This section reports on a search among 13 crystals that contain barium for one with a maximum zone-centre phonon frequency without LO shift of 735 cm⁻¹, with a tolerance of 20 cm⁻¹. Each candidate is calculated in turn with PET-MAD-S 1.6+D3(BJ) in UPET. The volume per atom of each candidate is known from earlier calculations and is listed below.

\begin{tabular}{lrr}
\hline
candidate & structure & volume per atom (Å³) \\
\hline
BaZnCl2F2 & R-3m & 23.155 \\
BaTe & rock salt & 42.858 \\
Ba2SnPbH8 & P4mm & 15.333 \\
Ba2SnPbO6 & Fm-3m & 14.869 \\
Ba3CaCl8 & Pm-3m & 30.372 \\
BaCdCl2F2 & R-3m & 24.078 \\
Ba2HfPbO6 & P4/mmm & 15.061 \\
BaLiTeF & P4/nmm & 24.220 \\
Ba2YNbO6 & Fm-3m & 14.985 \\
Ba2TiPbO6 & Fm-3m & 14.095 \\
Ba3Y2S6 & I4/mmm & 30.131 \\
BaMg2F6 & P-3m1 & 13.109 \\
BaZrO3 & cubic perovskite & 14.716 \\
\hline
\end{tabular}

Within crystals that contain barium, earlier results suggest that the maximum zone-centre phonon frequency without LO shift is mostly lower where the volume per atom is larger. The candidates are chosen with this in mind. The first candidate is BaTe, whose maximum zone-centre phonon frequency without LO shift comes out as 101 cm⁻¹. As the value is too low, the search moved to a smaller volume per atom, taking BaLiTeF (24.220 Å³). The outcome was 379 cm⁻¹. The result lies below the target. Accordingly, Ba2TiPbO6 was selected, whose volume per atom of 14.095 Å³ is smaller. Its calculation yielded 742 cm⁻¹. This identifies the crystal sought, and no further candidates need to be examined.